At which biaxial strain in the (010) plane does the mean nearest-neighbour distance of CuAu3Sn4 (P2/m) come to 2.7208 Å, within 0.0020 Å? We answer this with r2SCAN runs in VASP. The only settings we can calculate are -2.4, -1.6, -0.8 and 0 %.

Starting point -2.4 %. Result: 2.7090 Å.

The current value is too low. Because stretching a crystal usually moves its atoms apart, the search continues with -1.6 % and gets 2.7195 Å.

The value is close enough to 2.7208 Å, so the search closes after two runs.